We looked for the biaxial strain in the (110) plane at which TiPtGe (half-Heusler) has a strain normal to the plane of 2.01 %, to within 0.30 %, using PBEsol in Quantum ESPRESSO. Runs were only possible at -3, -1.5, +1.5 and +3 %.

A first run was made at -3 % and gave 2.60 %. Because a crystal that is stretched in a plane usually gets thinner across it and the last result was too high, the next setting followed directly: +1.5 %. Its run gave -1.34 %. The target was bracketed by -3 % and +1.5 %. We ran -1.5 % next, between the two, and obtained 1.31 %. The search ended without a match. The target of 2.01 % lay between the results for -3 % and -1.5 %, which are adjacent settings, yet both missed the tolerance. -3 % came closest at 2.60 %. Linear interpolation put the target at about -2.3 %.